## Crystals of space group Imm2 with a target density: a computational search

Among 8 crystals of space group Imm2, we seek one with a density of 4.91 g/cm³ within 0.08 g/cm³. The density is calculated for one candidate at a time with rigid-ion Morse in LAMMPS 22 Jul 2025.

The candidates and their known mean atomic mass are listed as follows.

| candidate | mean atomic mass (u) |
|---|---|
| MgZn4O5 | 36.58 |
| TiSiO4 | 23.32 |
| BaSc2TiO6 | 37.11 |
| CaSc2TiO6 | 27.39 |
| Zn2CoO3 | 39.62 |
| BaAl2SnO6 | 40.60 |
| Mg2Zn2CoO5 | 31.83 |
| SrSc2TiO6 | 32.14 |

The choice of the next candidate is informed by earlier results for crystals of space group Imm2, in which the density tends to be higher where the mean atomic mass is higher.

1. The search starts with Zn2CoO3, which gives 5.59 g/cm³.
2. The result being too high, the search proceeds to MgZn4O5, whose mean atomic mass of 36.58 u is lower. It returns 5.17 g/cm³.
3. The value lies above the target. The next candidate, SrSc2TiO6, has a lower mean atomic mass of 32.14 u and gives 4.26 g/cm³.

After three runs, no crystal satisfying the criterion was identified. The closest result is 5.17 g/cm³ for MgZn4O5. According to the guiding rule and the data collected, the sought crystal should exhibit a mean atomic mass between 32.14 u and 36.58 u, and none of the candidates not yet examined lies there.